Which of 11 crystals that contain nitrogen has a longitudinal speed of sound of 6.3 km/s, within 0.1 km/s? To find out, the longitudinal speed of sound is calculated with PET-OMat-S in UPET for one candidate at a time.

Each candidate has a volume per atom known from earlier calculations. These values appear in the following table.

| candidate | volume per atom (Å³) |
|---|---|
| HfZnN2 (I4_1/amd) | 11.599 |
| Al4As2PN (Cm) | 18.912 |
| V8N5 (Cmmm) | 10.131 |
| GdInN2 (R-3m) | 14.256 |
| HfNb2N3 (P2/m) | 11.271 |
| AlGa2AsN2 (P3m1) | 14.950 |
| CrMoCN (P3m1) | 9.378 |
| Ta2CrMoN4 (P3m1) | 12.161 |
| B4PN3 (Amm2) | 7.376 |
| Sc3In2N5 (I4/mmm) | 12.148 |
| WMo5N6 (C2/m) | 10.066 |

Earlier results for crystals that contain nitrogen show that those with a larger volume per atom mostly have a lower longitudinal speed of sound. This trend guides the choice of candidates.

The first candidate is Ta2CrMoN4, whose longitudinal speed of sound comes out at 5.1 km/s. Below the target as it is, this result calls for a crystal with a smaller volume per atom. The choice falls on V8N5, with 10.131 Å³, which gives 8.3 km/s. The linear estimate from the last two results is a volume per atom of about 11.400 Å³. Closest to this among those left is HfNb2N3 at 11.271 Å³, giving 6.3 km/s. With this result inside the tolerance, the search among the crystals stops here.